The aim is to find the biaxial strain in the (001) plane that brings the volume per atom of Si (diamond) to 20.4 Å³, with a tolerance of 0.1 Å³. Runs were done with MS2 in VASP. Only a fixed set of settings can be used for the runs, namely -2, -1, 0, +1 and +2 %.

A first calculation was made at +1 %, giving 20.2 Å³. The value so far is too low. Since stretching a crystal usually gives it more volume, the next run uses +2 %, which gives 20.5 Å³. The result is close enough to the target of 20.4 Å³, and two runs were needed in total. If the runs are interpolated, exactly 20.4 Å³ corresponds to about +1.67 %.